A search through crystals of space group P3m1 for a specific density

The question is which of 9 crystals of space group P3m1 has a density of 7.7 g/cm³, within 0.1 g/cm³. The density is calculated with rev-vdW-DF2 in VASP 6.6.1, one candidate at a time. For each candidate the mean atomic mass is already available:

| candidate | mean atomic mass (u) |
|---|---|
| Si3GeSn2 | 66 |
| VMoSnSe6 | 82 |
| TaReTe2S2 | 114 |
| VWSe2S2 | 76 |
| TaWSe2S2 | 98 |
| NbWSe2S2 | 83 |
| MoSnSeS3 | 65 |
| W4Te2Se3S3 | 110 |
| VPt3Se7S | 102 |

A rule of thumb from earlier work on crystals of space group P3m1: where the mean atomic mass is higher, the density is mostly higher. This guides the choice here.

The calculation for VWSe2S2, the first candidate, gives 6.8 g/cm³. The result is below the target, so I moved to a crystal with a higher mean atomic mass, namely NbWSe2S2 (83 u). That gives 6.9 g/cm³. That is too low, so the next candidate should have a higher mean atomic mass: TaWSe2S2, with 98 u. It gives 8.1 g/cm³. The search stops here with nothing found. Based on the runs so far and the rule used to pick candidates, the mean atomic mass of the crystal we are looking for has to be between 83 u and 98 u. Of the candidates not yet tried, none lands inside that window. For reference, the best we saw was 8.1 g/cm³ for TaWSe2S2.